The search looks among 14 crystals of four elements for one with a longitudinal speed of sound of 5.04 km/s, to within 0.10 km/s. Candidates are calculated one after the other with MACE-MPA-0 in MACE. For each candidate, the mean nearest-neighbour distance is already known from earlier calculations:

```
candidate,mean nearest-neighbour distance (Å)
AlGa2Sb2As (Imm2),2.594
RbCaYTe3 (Cmcm),3.124
Al7Rh3WMo (P312),2.633
Pd3Pt3Si2Ge (P-6),2.497
LaYSc2O6 (P-3m1),2.127
TaCo8NiW2 (Pmm2),2.532
Ba2NbGaO6 (P4/mmm),2.174
Ti4CoNi3Si4 (Pm),2.400
Sn4Pb2Se3S3 (P2/m),2.990
Sr2HfRuO6 (C2/m),2.132
TaVBe2Ga2 (P-6m2),2.365
TaNbAsP (P3m1),2.546
ScGaAg2S4 (I-42m),2.400
Zr4CoIr3Sb4 (P-43m),2.674
```

In earlier results for crystals of four elements, mean nearest-neighbour distance and longitudinal speed of sound have mostly moved in opposite directions, a larger mean nearest-neighbour distance going with a lower longitudinal speed of sound. This helps decide which candidate to try.

The first candidate is TaVBe2Ga2, with a longitudinal speed of sound of 5.90 km/s. To bring the value down, a crystal with a larger mean nearest-neighbour distance is chosen: TaNbAsP, at 2.546 Å. It gives 5.83 km/s. The result is above the target. The next candidate, Al7Rh3WMo, has a larger mean nearest-neighbour distance of 2.633 Å and gives 5.80 km/s. Too high, so Zr4CoIr3Sb4 is tried next, with a larger mean nearest-neighbour distance of 2.674 Å. Its result is 5.02 km/s. With this result the target is met, and the search among the crystals is complete.